Finding the biaxial strain in its plane at which PtO2 (single layer) reaches a target minimum optical phonon frequency

The task is to bring the minimum optical phonon frequency of PtO2 (single layer) to 496.3 cm⁻¹, within 3.0 cm⁻¹, by changing the biaxial strain in its plane. Each run is a MACE-MPA-0+D3(BJ) calculation in MACE. The choice is limited to -1.6, -0.8, 0, +0.8 and +1.6 %. A run at a setting in between is not possible.

Our first calculation is at +0.8 %. It yields 457.0 cm⁻¹. The result is too low, and one run cannot tell us which way to move. At +1.6 % we get 443.4 cm⁻¹. A straight line through the last two runs reaches the target at about −1.51 %. The nearest available setting is −1.6 %. It gives 497.3 cm⁻¹. The result lies within the tolerance of the target value. We stop.